This search asks which of 10 sulfur-doped crystals has a change in volume per atom of 3.2 % to within 0.2 %. Candidates are calculated one by one with MACE-MPA-0, using MACE 0.3.16.

The table below lists the distance to the site's neighbours of each candidate, taken from earlier calculations.

```json
[
  {"candidate": "Al8As5P3", "crystal structure": "Cm", "defect": "S-doped, cell of 32 atoms", "mean distance to neighbours (Å)": 2.48},
  {"candidate": "Al2AsP", "crystal structure": "P-4m2", "defect": "S-doped, cell of 32 atoms", "mean distance to neighbours (Å)": 2.46},
  {"candidate": "K4Br3Cl", "crystal structure": "Pm-3m", "defect": "S-doped, cell of 32 atoms", "mean distance to neighbours (Å)": 3.11},
  {"candidate": "AlGa2N3", "crystal structure": "I-4m2", "defect": "S-doped, cell of 30 atoms", "mean distance to neighbours (Å)": 2.29},
  {"candidate": "GaAl3N4", "crystal structure": "P-43m", "defect": "S-doped, cell of 32 atoms", "mean distance to neighbours (Å)": 2.25},
  {"candidate": "ScN", "crystal structure": "rock salt", "defect": "S-doped, cell of 32 atoms", "mean distance to neighbours (Å)": 2.42},
  {"candidate": "Al2GaN3", "crystal structure": "P3m1", "defect": "S-doped, cell of 48 atoms", "mean distance to neighbours (Å)": 2.23},
  {"candidate": "K3Ag3As2", "crystal structure": "R-3m", "defect": "S-doped, cell of 32 atoms", "mean distance to neighbours (Å)": 2.49},
  {"candidate": "Y4MgZnSe8", "crystal structure": "F-43m", "defect": "S-doped, cell of 28 atoms", "mean distance to neighbours (Å)": 2.70},
  {"candidate": "La2MgHfO6", "crystal structure": "P2_1/c", "defect": "S-doped, cell of 40 atoms", "mean distance to neighbours (Å)": 2.36}
]
```

The choice is guided by a trend seen in earlier results for sulfur-doped crystals: a larger distance to the site's neighbours mostly means a smaller change in volume per atom. For S-doped Al8As5P3, the first candidate, the change in volume per atom is −1.3 %. The result is below the target. Next is S-doped Al2GaN3, with a smaller distance to the site's neighbours of 2.23 Å, which gives 3.1 %. This is the crystal we were after, which ends the search after two runs.